### Screening crystals that contain platinum for density of states near the Fermi level

To find which of 11 crystals that contain platinum has a density of states near the Fermi level of 0.46 states/eV per atom within 0.04 states/eV per atom, candidates are calculated singly with PBEsol in VASP 6.6.1.

Earlier calculations give the volume per atom for every candidate, as listed below.

| candidate | volume per atom (Å³) |
|---|---|
| FePtB2 (Imma) | 9.15 |
| FeCo3Pt4 (P-4m2) | 13.02 |
| CoNiPdPt (P4mm) | 12.76 |
| MnNi5Pt2 (Cmmm) | 11.91 |
| Mn2FeNi4Pt (Pmm2) | 11.45 |
| Ni3PtGe4 (P4/mmm) | 13.36 |
| TiPtSi2 (P2_1/m) | 15.31 |
| NiPtRu2 (P-6m2) | 13.16 |
| Al3NiPtRh (Amm2) | 13.12 |
| AlCuPt (P3m1) | 13.85 |
| Co2PtIr (I-4m2) | 12.51 |

For crystals that contain platinum, earlier results link the volume per atom to the density of states near the Fermi level: where the volume per atom is larger, the density of states near the Fermi level is mostly lower. The choice of candidates follows this.

First, NiPtRu2 is calculated: 1.25 states/eV per atom.

The target lies below this value, so TiPtSi2, at a larger volume per atom of 15.31 Å³, is calculated next: 0.32 states/eV per atom.

The result falls short of the target. AlCuPt, whose volume per atom is smaller at 13.85 Å³, follows and gives 0.45 states/eV per atom.

The crystal matches the target of 0.46 states/eV per atom. The search ends after three runs.